Which of 15 crystals with the zinc-blende structure has a bulk modulus of 155 GPa, within 6 GPa? This is answered by calculating the bulk modulus of one candidate at a time, with PET-OMat-S in UPET. Previous calculations provide the volume per atom of each candidate. They are summarised in the table below.

| candidate | volume per atom (Å³) |
|---|---|
| HgTe | 37.08 |
| CuCl | 19.72 |
| GaSb | 30.02 |
| AlN | 10.66 |
| HfC | 15.96 |
| NbC | 14.37 |
| SiSn | 27.98 |
| MgTe | 34.54 |
| SiGe | 21.95 |
| SiPb | 31.25 |
| NaI | 46.01 |
| GaAs | 23.83 |
| ZnO | 12.40 |
| HgSe | 30.82 |
| ZnTe | 29.54 |

Among crystals with the zinc-blende structure, earlier results suggest that the bulk modulus mostly falls as the volume per atom rises. The search uses this to choose the next candidate. For the first candidate, SiSn, the calculation gives 52 GPa. The last result is too low, so a crystal with a smaller volume per atom is next: AlN, whose volume per atom is 10.66 Å³. It gives 190 GPa. A linear estimate from the last two results places the target near a volume per atom of 15.05 Å³. The closest remaining candidate is NbC, at 14.37 Å³. It gives 194 GPa. Contrary to the rule of thumb, NbC moved the result away from the target. The volume per atom alone does not decide the outcome, and the search goes on. To bring the result down, the search picks a crystal with a larger volume per atom: SiGe (21.95 Å³). It gives 72 GPa. By a linear estimate from the last two results, the target corresponds to a volume per atom near 16.79 Å³. The closest remaining candidate is HfC (15.96 Å³), which yields 154 GPa. It matches the target of 155 GPa, so the search ends here.